The strain along [100] under uniaxial stress is varied until the volume per atom of TaNbAsP (Imm2) equals 16.511 Å³ to within 0.020 Å³. Each run is a calculation with PBEsol in GPAW. Runs can be carried out at -3, -1.5, 0, +1.5 and +3 % only.

Starting at 0 %, the value obtained is 16.322 Å³.

With the value too low, the relation that stretching a crystal usually gives it more volume determines the side on which to continue. The run at +3 % returns 16.506 Å³. The result matches the target within the tolerance, and the workflow stops after two runs.